Which of these 10 crystals of four elements reaches a transverse speed of sound of 2.59 km/s, within 0.07 km/s? We find out by running SevenNet-0 in SevenNet on one candidate after another. The table lists the mean nearest-neighbour distance of each candidate, as known from earlier calculations.

| candidate | structure | mean nearest-neighbour distance (Å) |
|---|---|---|
| Al2In2BiAs3 | R3m | 2.587 |
| Ba4ZrSn3O12 | Im-3m | 2.270 |
| AlGa2P3O12 | C2 | 1.587 |
| Zr3Ni2PdSi3 | P3m1 | 2.483 |
| Sc2AlInO6 | R3 | 1.997 |
| LaLu5Al2O12 | Cm | 1.980 |
| MnFeCo2Ni4 | Pmm2 | 2.487 |
| Zr2HfWSi4 | Pm | 2.583 |
| TiCoNiSi6 | P3m1 | 2.326 |
| Ca6Ge2SO | Fm-3m | 2.625 |

The choice is guided by earlier results for crystals of four elements, in which those with a larger mean nearest-neighbour distance mostly have a lower transverse speed of sound.

First up is Zr2HfWSi4, with a transverse speed of sound of 2.50 km/s.

Too low, so we move to a smaller mean nearest-neighbour distance and try MnFeCo2Ni4 (2.487 Å), which gives 2.56 km/s.

This is the crystal we were looking for, found after two runs.